At which thickness of a film with (100) faces does the work function of Ba3Al2Si2 (Immm) come to 2.72 eV within 0.02 eV? This was determined from a series of PBEsol calculations performed with GPAW 26.7.0. Runs are available at 4.3, 6.4, 8.5 and 10.6 Å and at no other settings.

At 4.3 Å, the calculated value is 2.50 eV.
An undershoot at the very first run, which used the outermost setting, leaves a single direction open. Moving one step in that direction, to 8.5 Å, gives 2.73 eV.
With the target of 2.72 eV now matched within the tolerance, the search ends after two runs.